The lattice parameter a of PbTe (rock salt) should come to 6.319 Å (tolerance 0.008 Å). The share of Pb replaced by Sn is varied, and each setting is calculated with WC in SIESTA 5.4.2. Runs can be done only at 0, 25, 50, 75 and 100 %.

Starting at 0 %, the calculation gives 6.476 Å. First run used the outermost setting, and the value was too high. That leaves settings on one side only. Next: 25 %, which gives 6.442 Å. Moving further in the same direction, to 50 %, gives 6.407 Å. The last step went the right way but not far enough. Further on, at 100 %, the value is 6.325 Å. Close enough to 6.319 Å. Stopped after four runs.

The table gives every run from this search, in order of execution.

| share replaced (%) | a (Å) |
|---|---|
| 0 | 6.476 |
| 25 | 6.442 |
| 50 | 6.407 |
| 100 | 6.325 |